Which pressure gives ZrHf2O6 (Immm) the wanted mean nearest-neighbour distance

The aim is the pressure at which the mean nearest-neighbour distance of ZrHf2O6 (Immm) comes to 2.166 Å, within 0.001 Å. The runs use PBEsol in VASP. Only the settings 0, 3, 6 and 9 GPa can be computed.

A first calculation at 0 GPa returns 2.175 Å. The value so far is too high. Since pressure usually brings the atoms closer together, the next run uses 6 GPa, which gives 2.159 Å.

Drawing a straight line through the last two points puts the target near 3.4 GPa. At 3 GPa, the nearest available setting, the value is 2.167 Å. That result meets the target of 2.166 Å within the tolerance. The search stops after three runs.

Each run mentioned above appears in the table below, earliest first.

| pressure (GPa) | mean nearest-neighbour distance (Å) |
|---|---|
| 0 | 2.175 |
| 6 | 2.159 |
| 3 | 2.167 |